### Which share of Br replaced by I gives CuBr (zinc blende) the Grüneisen parameter we want?

For CuBr (zinc blende), which share of Br replaced by I gives a Grüneisen parameter of 1.340, within 0.008? I find out by running PBEsol calculations in VASP. Runs are available at 0, 25, 50, 75 and 100 % and at no other setting.

I begin with 0 %, which yields 0.979.

Too low on the first run, at a setting that cannot be pushed further: so the remaining candidates all lie on one side. The next run uses 25 % and gives 1.108.

By a straight line through the two most recent points, the target lies at about 70 %. At 75 %, the closest setting I can use, I get 1.318.

I keep going the same way, to 100 %, since the last step was right but too short. It yields 1.339.

Close enough: the search finishes here, after four runs in total.

All runs from this section appear in the table below, in the same order as I made them.

| share replaced (%) | Grüneisen parameter at 300 K |
|---|---|
| 0 | 0.979 |
| 25 | 1.108 |
| 75 | 1.318 |
| 100 | 1.339 |